For SiO2 (P3_221), the biaxial strain in the (0001) plane is sought at which the strain normal to the plane comes to 0.7 % (within 0.1 %). Calculations with PET-MAD-S 1.6 in UPET 0.3.1 were used for this. Runs can only be performed at the following settings: -2.4, -1.2, +1.2 and +2.4 %.

The initial run was done at +2.4 % and yields −0.8 %. The value so far is too low. Since a crystal that is stretched in a plane usually gets thinner across it, the next run uses +1.2 %, which gives −0.4 %.

A straight line through the last two runs reaches the target at about −2.1 %. The nearest available setting is −2.4 %, which gives 0.7 %. With this, the tolerance is satisfied and the search was stopped.